We want to find the pressure at which GaAlSb2 (P-4m2) has a minimum direct gap of 0.92 eV, give or take 0.02 eV. To find it, we run HSE06@PBE calculations in GPAW 26.7.0. All calculations start from crystal structures relaxed with PBE. The available settings are limited to 0, 1, 2 and 4 GPa.

Starting at 1 GPa, the result is 1.05 eV. That is too high, and a single run doesn't tell us which way to go, so a second run is made at 2 GPa. It gives 1.15 eV. A linear estimate from the last two runs points to about −0.3 GPa. The nearest setting we can use is 0 GPa, and it gives 0.93 eV. The result is close enough to the target, so we are done after three runs.